Objective: find the pressure at which the band gap of SiO2 (P3_121) reaches 9.375 eV within 0.030 eV. Each run is a G0W0@PBEsol calculation in VASP. Atomic positions and cell parameters were taken from a preceding LDA relaxation. Runs are available only at the following settings: 0, 3, 6, 9 and 12 GPa.

Run 1, at 0 GPa: 9.016 eV. First run: boundary setting, value too low. Consequently only one direction is open. The next run, with 3 GPa, returns 9.220 eV. Assuming a linear dependence between the last two runs gives 5.3 GPa. The closest setting available, 6 GPa, yields 9.377 eV. The result agrees with the target of 9.375 eV within the tolerance. The search is complete after three runs.